To find which of 15 films that contain tellurium reaches a work function of 4.82 eV within 0.05 eV, the work function is calculated for one candidate after another with PBEsol in Quantum ESPRESSO. Candidates and their mean nearest-neighbour distance, from prior calculations:

<table>
<tr><th>candidate</th><th>crystal structure</th><th>film</th><th>mean nearest-neighbour distance (Å)</th></tr>
<tr><td>PtTeS(11-20)</td><td>P3m1</td><td>7.7 Å</td><td>2.431</td></tr>
<tr><td>PdTe2(111)</td><td>Pa-3</td><td>11.4 Å</td><td>2.671</td></tr>
<tr><td>SnPb2Te2Se(11-20)</td><td>P-3m1</td><td>6.6 Å</td><td>3.013</td></tr>
<tr><td>CdGeTe2(100)</td><td>–</td><td>12 Å, Cd at the surface</td><td>2.880</td></tr>
<tr><td>ReTe2(110)</td><td>Pa-3</td><td>4.6 Å</td><td>2.621</td></tr>
<tr><td>Nb3Te4(0001)</td><td>P6_3/m</td><td>5.4 Å</td><td>2.719</td></tr>
<tr><td>NiPt2Te3(100)</td><td>C2/m</td><td>8.3 Å</td><td>2.513</td></tr>
<tr><td>RbMnTe2(100)</td><td>I-4m2</td><td>6.5 Å</td><td>2.813</td></tr>
<tr><td>MnTe(11-20)</td><td>wurtzite</td><td>8.9 Å</td><td>2.670</td></tr>
<tr><td>Pb6Te3Se2S(010)</td><td>C2/m</td><td>6.6 Å</td><td>2.981</td></tr>
<tr><td>MnPdTe2(10-10)</td><td>P-3m1</td><td>14.3 Å</td><td>2.743</td></tr>
<tr><td>IrTe2(010)</td><td>C2/m</td><td>4.0 Å</td><td>2.526</td></tr>
<tr><td>LaTe(001)</td><td>rock salt</td><td>9.6 Å</td><td>3.109</td></tr>
<tr><td>CrPtTe2(10-10)</td><td>P-3m1</td><td>10.9 Å</td><td>2.719</td></tr>
<tr><td>FeTe(11-20)</td><td>NiAs type</td><td>4.0 Å</td><td>2.575</td></tr>
</table>

Among films that contain tellurium, a larger mean nearest-neighbour distance mostly goes with a smaller work function, according to earlier results. The search uses this.

For LaTe(001), the first candidate, the work function comes out as 2.79 eV.

This is too low, so the next candidate has a smaller mean nearest-neighbour distance: PtTeS(11-20), with 2.431 Å. It gives 5.12 eV.

Linear estimate: mean nearest-neighbour distance about 2.518 Å. Nearest remaining candidate: NiPt2Te3(100), at 2.513 Å. Result: 4.79 eV.

This crystal meets the criterion, so no further candidates are checked.